Zr3O (R-3c): density against share of Zr replaced by Hf

Zr3O (R-3c): vary share of Zr replaced by Hf until the density is 10.713 g/cm³ (tolerance 0.500 g/cm³). Calculated with MACE-MPA-0 using MACE 0.3.16. Runs are available only at 0, 33.3, 50, 83.3 and 100 %.

Initial setting 83.3 %, result 12.178 g/cm³. High by more than the tolerance. Second point at 50 %: 9.834 g/cm³. Result: no setting qualifies. Closest is 50 % with 9.834 g/cm³. The target of 10.713 g/cm³ lies between the values for 50 % and 83.3 %, two neighbouring settings, and interpolating linearly between them places it at about 62 %.